At which biaxial strain in the plane normal to [001] does the volume per atom of CsPbCl3 (cubic perovskite) reach 36.94 Å³, within 0.09 Å³? We answer this with PBEsol calculations in the unnamed code. We can only run the calculation at 0, +0.6, +1.2, +2.4 and +3 %. No other settings are available.

The first setting is 0 %. It gives 35.48 Å³. So far the result is too low. Because stretching a crystal usually gives it more volume, the next setting is +1.2 %. It gives 36.22 Å³.

A straight line through the last two runs reaches the target at about +2.37 %. The nearest available setting is +2.4 %. It gives 36.97 Å³. The value matches 36.94 Å³ within the tolerance, and no further run is needed.